Calculations with PBEsol in Quantum ESPRESSO are used to search 9 crystals of space group R3m for one with a c-axis Drude plasma energy of 4.82 eV, within 0.10 eV. Only one candidate is calculated at a time.

For each candidate, the volume per atom has been calculated previously. These values are collected in the table.

| candidate | volume per atom (Å³) |
|---|---|
| Ti2GaN | 12.66 |
| TiCrCN | 8.96 |
| Ti2InN | 14.01 |
| TaVMoC2 | 11.22 |
| ZrTiN2 | 13.33 |
| TiVMoC2 | 10.88 |
| Ti2AlN | 12.87 |
| V2AlC | 11.69 |
| HfTiC | 14.39 |

Earlier results for crystals of space group R3m show that those with a larger volume per atom mostly have a lower c-axis Drude plasma energy. This is used to guide the choice of the next candidate.

The first candidate is Ti2AlN, and its c-axis Drude plasma energy is found to be 2.82 eV. As the result is too low, TiVMoC2 is taken next, its volume per atom of 10.88 Å³ being smaller. The calculation gives 4.23 eV. A value below the target calls for a crystal with a smaller volume per atom. The choice falls on TiCrCN (8.96 Å³), which yields 4.83 eV. Since the target of 4.82 eV is met within the tolerance, this crystal is taken as the answer.